### Finding the right biaxial strain in the (010) plane for a target density in AlInSbN (Cm)

At which biaxial strain in the (010) plane does the density of AlInSbN (Cm) come to 5.84 g/cm³, within 0.02 g/cm³? I tried to answer this with PET-MAD-S 1.6 calculations in UPET. I could only run the calculations at -2, -1, 0, +1 and +2 %, so the answer has to come from those settings.

I began with 0 %, which gives 5.73 g/cm³. So far the value was too low. It is well established that stretching a crystal usually lowers its density, so the next setting to try was -2 %, and it gave 5.91 g/cm³. By a straight line through the last two points, the target should lie around -1.2 %. At -1 %, the nearest setting, the result is 5.83 g/cm³. Since this is within the tolerance, there was no need for another run.